## Among crystals that contain carbon, one with the right band gap

To find which of 11 crystals that contain carbon reaches a band gap of 5.231 eV, to within 0.200 eV, the candidates go through G0W0@PBE calculations in VASP one at a time. These calculations start from structures that had already been relaxed with PBEsol. For each candidate, the table below gives its mean atomic mass, which is known beforehand.

| candidate | mean atomic mass (u) |
|---|---|
| ZnCO3 (R-3c) | 25 |
| Rb2PtC2 (P-3m1) | 78 |
| Si3PbC4 (Pmm2) | 42 |
| ZnCdC2O6 (R-3) | 30 |
| SnC3O8 (C2) | 24 |
| TiGeC2 (P3m1) | 36 |
| CO2 (P4_12_12) | 15 |
| SrC2 (P-1) | 37 |
| BC2N (Pmm2) | 12 |
| CaCN2 (R-3m) | 20 |
| LiGaC (half-Heusler) | 30 |

Among crystals that contain carbon, a higher mean atomic mass has mostly gone with a smaller band gap in earlier results, and the search uses this to pick candidates.

We begin with CO2. Its band gap comes out as 9.659 eV.

Since the result is too high, the search turns to Si3PbC4, whose mean atomic mass is higher at 42 u. Its result is 1.276 eV.

Since the result is too low, the search turns to CaCN2, whose mean atomic mass is lower at 20 u. Its result is 5.463 eV.

A linear estimate from the last two results points to a mean atomic mass near 21 u. The closest remaining candidate is SnC3O8, with 24 u, and its result is 5.265 eV.

This crystal meets the target, and the search stops here.